Calculations with PBE+D3(BJ) in VASP 6.6.1 were run to find the pressure that brought the static permittivity of MoSe2 (P6_3/mmc) to 15.47 within 0.06. The calculations could be set up at 0, 1, 2 and 4 GPa and at no other settings.

The first run, at 0 GPa, gave 14.79. Since the first run was already at the limit of the range and gave too low a value, the remaining settings all lay in one direction. 2 GPa was selected next. Result: 15.48. The tolerance was met, and the search ended here.